## Searching crystals that contain indium for a target formation energy

The search covers 10 crystals that contain indium. The goal is a formation energy of -0.2474 eV/atom within 0.0300 eV/atom, calculated for each candidate in turn with PBEsol in VASP 6.6.1.

For each candidate you already know the mean atomic mass, as listed here.

\begin{tabular}{lrr}
\hline
candidate & structure & mean atomic mass (u) \\
\hline
InCuSe2 & P3m1 & 84.1 \\
In2Ni2Ag & P3m1 & 91.0 \\
Ga2In2SbAs3 & Pm & 89.5 \\
Al2InAsP2 & Imm2 & 50.9 \\
InCuAsCl & R3m & 72.2 \\
AlIn2As3 & Cc & 80.2 \\
YSc3In2P5N & C2/m & 51.9 \\
In3Sb2As & Cmc2\_1 & 110.5 \\
Ga5InAs2N4 & Cm & 55.8 \\
YAl2InN4 & P-42m & 39.2 \\
\hline
\end{tabular}

Past results for crystals that contain indium guide the search. In these crystals a higher mean atomic mass mostly means a higher formation energy.

First you compute In3Sb2As and get -0.1006 eV/atom.

Too high, so you choose In2Ni2Ag, whose mean atomic mass is lower at 91.0 u. The calculation gives -0.0824 eV/atom.

In2Ni2Ag goes against the rule of thumb and takes the value further from the target. Clearly the mean atomic mass alone does not decide, and you carry on. To bring the value down, you take AlIn2As3, with a lower mean atomic mass (80.2 u), and obtain -0.2724 eV/atom.

The value is close enough to -0.2474 eV/atom, so this crystal is the answer.